**Picking one of the crystals that contain germanium by its band gap**

Among 8 crystals that contain germanium, which one comes to a band gap of 1.03 eV, within 0.09 eV? To find out, HLE16 calculations are run in VASP, one crystal at a time. The crystal structures were relaxed beforehand with HSE06, a different method from the one used for these values. Each candidate's mean atomic mass is known beforehand:

```
candidate      structure  mean atomic mass (u)
TiNiGe      half-Heusler                 59.73
GePb3O4             I4mm                 94.78
BeGeN2             I-42d                 27.41
SiGe2Sn3N8            Cm                 45.82
SiGe                P3m1                 50.36
Si2GeSn3N8            Cm                 42.64
Zn2GeSnO6             R3                 41.81
Ge3Sn3N8            Imm2                 49.01
```

In previous results for crystals that contain germanium, the band gap is mostly smaller when the mean atomic mass is higher. That trend guides which candidate to try.

1. For Zn2GeSnO6, the first candidate, the result is 3.10 eV.
2. Since the value lies above the target, we take TiNiGe, whose mean atomic mass is higher at 59.73 u. Its result is 0.45 eV.
3. A linear estimate through the last two points gives a mean atomic mass of about 55.81 u. The remaining crystal closest to that is SiGe, at 50.36 u. It comes out at 1.12 eV.

That matches the target 1.03 eV within the tolerance, and the search ends after three runs.